### Control of mean nearest-neighbour distance in W3Mo5N8 (P-6m2) by pressure

The task is to find the pressure at which W3Mo5N8 (P-6m2) has a mean nearest-neighbour distance of 2.1495 Å, to within 0.0008 Å. Calculations with PET-MAD-S 1.6, run in UPET 0.3.1, are used for this. For this question, the available settings are 0, 2, 4 and 8 GPa only.

Starting at 0 GPa, the calculation gives 2.1537 Å. Result so far: too high. Physical basis for the next step: pressure usually brings the atoms closer together. Next setting: 2 GPa, giving 2.1497 Å. Since this value is within the tolerance, no further run is needed. In total, the search took two runs.